## Picking one of the crystals that contain bromine by its minimum direct gap

The question was which of 9 crystals that contain bromine had a minimum direct gap of 4.200 eV, within 0.100 eV. We calculated the minimum direct gap one candidate at a time, with PBE+D4 in VASP. The table shows the formation energy of the candidates, as found in earlier calculations.

| candidate | formation energy (eV/atom) |
|---|---|
| Zn2BrCl3 (P3m1) | -1.156 |
| Cu6Br3N (Fm-3m) | 0.224 |
| Cd2BrCl3 (P3m1) | -1.167 |
| Mg2BrCl3 (P3m1) | -1.965 |
| NaBr (rock salt) | -1.749 |
| CaCdBr4 (P2/m) | -1.699 |
| Ca2BrCl3 (P3m1) | -2.514 |
| Li6Br3N (Fm-3m) | -1.184 |
| Ag3Br2Cl (P-3m1) | -0.470 |

We relied on a trend seen in crystals that contain bromine. Where the formation energy was higher, the minimum direct gap was mostly smaller. The next candidate was picked on that basis. A first calculation on Li6Br3N gave a minimum direct gap of 2.402 eV. That was too low. So a crystal with a lower formation energy came next: Mg2BrCl3, with -1.965 eV/atom. It gave 4.590 eV. A straight line through the last two results put the target at a formation energy of about -1.826 eV/atom. Of the crystals left, NaBr came nearest, with -1.749 eV/atom. It gave 4.198 eV. This was the one. It met the target of 4.200 eV, and the search ended after three runs.